For SiGe3Sn4 (P3m1), we look for the biaxial strain in the (0001) plane that brings the mean nearest-neighbour distance to 2.6376 Å, allowing a tolerance of 0.0020 Å. Each run is a calculation with PBEsol in GPAW. We should keep in mind that runs can only be made at the following settings: -1.5, 0, +1.5 and +3 %.

We begin at 0 % and obtain 2.6217 Å.

The value so far is too low. Since stretching a crystal usually moves its atoms apart, the next setting should lie on the side this indicates, and so we take +1.5 %, which gives 2.6370 Å.

That meets the tolerance, and we can stop after two runs.